Which of 14 crystals of space group Cm that contain arsenic has a bulk modulus of 58 GPa, to within 2 GPa? Each candidate is calculated in turn with PET-OMat-S in UPET 0.3.1.

For reference, the table below lists the mean nearest-neighbour distance of every candidate from previous calculations.

| candidate | mean nearest-neighbour distance (Å) |
|---|---|
| AlIn4SbAs5P | 2.60 |
| AlInAuAs3 | 2.53 |
| K3Na3Cu6As4 | 2.71 |
| Ga3InAsN3 | 2.07 |
| In4SbAs2P | 2.65 |
| AlGaSbAs | 2.54 |
| NbAsI | 2.63 |
| Al3Ga3Sb2As4 | 2.52 |
| AlIn4As5 | 2.61 |
| In4SbAsP2 | 2.63 |
| Al3As2P | 2.42 |
| Al5Sb2As2P | 2.49 |
| Al6AsP5 | 2.39 |
| Al3Ga2As2N3 | 2.13 |

Earlier results for crystals of space group Cm that contain arsenic show that those with a larger mean nearest-neighbour distance mostly have a lower bulk modulus, which guides the choice of candidate.

First, AlIn4As5 is calculated: 51 GPa. The value is below the target. The next candidate has a smaller mean nearest-neighbour distance: AlGaSbAs, at 2.54 Å, which gives 54 GPa. A linear estimate from the last two results points to a mean nearest-neighbour distance of roughly 2.45 Å. The closest remaining candidate is Al3As2P, at 2.42 Å, which gives 72 GPa. The last two results, joined by a straight line, reach the target at a mean nearest-neighbour distance of approximately 2.51 Å. The next candidate is therefore Al3Ga3Sb2As4 (2.52 Å), giving 57 GPa. This is the crystal being sought, so the search ends here.